On the thickness of a film with (110) faces required for a given surface energy of Ga2GeTe (I-42d)

For Ga2GeTe (I-42d), the thickness of a film with (110) faces is sought at which the surface energy equals 0.565 J/m² within a tolerance of 0.003 J/m². The calculations are done with HSE06 in the unnamed plane-wave code. Calculations can be carried out only at the following settings: 4.2, 8.4, 12.6 and 16.8 Å.

The first run, at 4.2 Å, gives 0.448 J/m². The first run, at the extreme setting, gave a value that was too low, which leaves only one direction open. The run at 8.4 Å comes next and yields 0.550 J/m². The direction was correct but the step was insufficient. At 16.8 Å, further along, the result is 0.566 J/m². This result is acceptable within the tolerance, which ends the search.